**On the biaxial strain in the (001) plane at which Al4SiGeS10 (Pmn2_1) attains a set band gap**

Target: a band gap of 1.930 eV for Al4SiGeS10 (Pmn2_1), within 0.020 eV, reached by adjusting the biaxial strain in the (001) plane. Each run is a PBE calculation in VASP 6.6.1. Calculations are possible at -0.8, 0, +0.8 and +1.6 % and at no other setting.

The first run is made at 0 %. Result: 1.963 eV.
This lies above the target. For a second point, the run at +0.8 % gives 1.880 eV.
No setting meets the target. The results for the neighbouring settings 0 % and +0.8 % bracket 1.930 eV, yet both fall outside the tolerance. 0 % comes closest, at 1.963 eV. A straight line between the two results reaches the target near +0.32 %.